## A crystal with a chosen bulk modulus among crystals that contain lanthanum

We search 8 crystals that contain lanthanum for a bulk modulus of 43.3 GPa, within 1.0 GPa, calculating one candidate at a time with PET-MAD-S 1.6 in UPET. For each candidate, the volume per atom is already known from previous calculations:

```
candidate,structure,volume per atom (Å³)
LaTiSi2,Pmc2_1,21.267
La3Pb7,Cmmm,30.955
LaHg,CsCl type,29.663
NaLaTeSe,R3m,31.237
LaTe,CsCl type,30.754
LaCuNCl,R3m,22.913
LaY2Cd3,P-3m1,27.383
La4SbAs3,Pm-3m,30.687
```

Previous work on crystals that contain lanthanum shows that their volumes per atom and bulk moduli mostly move in opposite directions, which guides the selection. Starting with LaTe, we obtain a bulk modulus of 52.6 GPa. The result is above the target. We turn to NaLaTeSe, whose volume per atom is larger at 31.237 Å³, and obtain 31.7 GPa. To raise the result, we choose La3Pb7, whose volume per atom of 30.955 Å³ is smaller. The calculation gives 38.3 GPa. No crystal meeting the condition was found in three runs. Taken together with the guiding rule, the results narrow the wanted volume per atom to the interval between 30.754 Å³ and 30.955 Å³. The untried candidates all lie outside it, so the search ends. The closest value obtained was 38.3 GPa, for La3Pb7.